Search across crystals of space group P4mm that contain carbon for a given Young's modulus

This workflow searches 8 crystals of space group P4mm that contain carbon for a Young's modulus of 150.87 GPa, accepting results within 10.00 GPa. Each candidate is calculated in turn with PET-OMat-S in UPET. The formation energy of each candidate is known from earlier calculations and is listed below.

```
candidate    formation energy (eV/atom)
Cd2Fe3Ni3C2                      0.0647
Mg2Fe3Co3C2                     -0.0497
CsY2AsC                         -0.3842
Ti3Ta3C4N2                      -1.0182
KIn2AsC                          0.4276
Na2Zn2SeC                       -0.0268
TaNbV2CN3                       -0.8596
MgHfOs2C4                        0.3448
```

Earlier results for crystals of space group P4mm that contain carbon show that those with a higher formation energy mostly have a lower Young's modulus, and this guides the choice of the next candidate.

We begin with Mg2Fe3Co3C2, which gives 238.31 GPa. Since the value is too high, MgHfOs2C4 is tried next because of its higher formation energy of 0.3448 eV/atom. Its result is 144.75 GPa. This is the crystal the search was looking for, so it ends here.